The aim is to identify which of 12 films with (100) faces that contain tin has a work function of 4.62 eV within 0.05 eV. Candidates are calculated one after another with PBEsol in VASP 6.6.1.

The mean nearest-neighbour distance of each candidate, known from earlier calculations, is listed below.

\begin{tabular}{lrrr}
\hline
candidate & crystal structure & film & mean nearest-neighbour distance (Å) \\
\hline
NiAg2Sn(100) & Pmn2\_1 & 6.8 Å & 2.7143 \\
InCuAgSn(100) & Pmn2\_1 & 6.2 Å & 2.6122 \\
Sr2SnBiP2(100) & – & 9 Å, Bi at the surface & 2.6499 \\
Al2Sn(100) & – & 9 Å, Al at the surface & 2.9057 \\
Rb2BaZn6Sn6(100) & – & 7 Å, Rb at the surface & 2.8771 \\
AlSnBrN2(100) & I-4m2 & 3.7 Å & 1.9467 \\
Sn5Se2O8(100) & – & 12 Å, Se at the surface & 2.1265 \\
AgAuPdSn(100) & Pmn2\_1 & 7.0 Å & 2.8251 \\
Si2Sn(100) & – & 9 Å, Si at the surface & 2.8093 \\
CuAuSn2(100) & Pnnm & 10.5 Å & 2.6331 \\
CrSnO4(100) & Cmmm & 13.0 Å & 1.9004 \\
CuSnO2(100) & I4mm & 3.8 Å & 1.9665 \\
\hline
\end{tabular}

Earlier results for films with (100) faces that contain tin show that those with a larger mean nearest-neighbour distance mostly have a smaller work function. This is used to guide the choice of candidates. The first candidate is Al2Sn(100), for which a work function of 4.15 eV is obtained. This result is below the target, so a crystal with a smaller mean nearest-neighbour distance is taken next: NiAg2Sn(100), whose mean nearest-neighbour distance is 2.7143 Å. It gives 4.66 eV. This crystal is therefore accepted as the one looked for, and the search is concluded.